**Finding the biaxial strain in its plane that gives GeSnBi4Se8 (single layer) a target mean nearest-neighbour distance**

This section finds the biaxial strain in its plane that gives GeSnBi4Se8 (single layer) a mean nearest-neighbour distance of 2.8639 Å. The tolerance is 0.0008 Å. PBE calculations in GPAW 26.7.0 are used. The available settings are 0, +0.5, +1 and +2 %. No other settings can be run.

The first run, at +1 %, gives 2.8553 Å. The current result is too low. It is known that stretching a crystal usually moves its atoms apart. This points to +2 %, which gives 2.8635 Å. The result meets the target of 2.8639 Å within the tolerance. The search ends after two runs.